Using PET-OMAD-S in UPET 0.3.1, we compute the maximum zone-centre phonon frequency without LO shift of 11 crystals of three elements one by one until a candidate reaches 237.03 cm⁻¹ within 9.00 cm⁻¹.

The candidates and their known mean atomic mass are as follows.

| candidate | structure | mean atomic mass (u) |
|---|---|---|
| Lu2ZnS4 | spinel | 77.65 |
| In6Sb5P | P-3m1 | 110.72 |
| Al4SbAs3 | Cm | 56.81 |
| SiGe3C2 | P6_3/mmc | 45.00 |
| Na2CdPb | F-43m | 91.40 |
| KBC7 | Amm2 | 14.89 |
| ZrTi7Si8 | Pmmm | 40.69 |
| Na3PSe3 | P2_13 | 48.12 |
| GaAgTe2 | I-42d | 108.20 |
| Zn3HgSe4 | P3m1 | 89.08 |
| KMgBi | P4/nmm | 90.79 |

The choice of candidates follows a trend seen in earlier results for crystals of three elements. In these, a higher mean atomic mass usually comes with a lower maximum zone-centre phonon frequency without LO shift.

Our first calculation, for Al4SbAs3, gives 356.22 cm⁻¹. Since the result is too high, the next candidate has a higher mean atomic mass. Lu2ZnS4 (77.65 u) gives 349.38 cm⁻¹. To bring the value down, we move to Zn3HgSe4, which has a higher mean atomic mass (89.08 u). Its result is 231.30 cm⁻¹. This crystal is therefore the one we look for, and the search ends.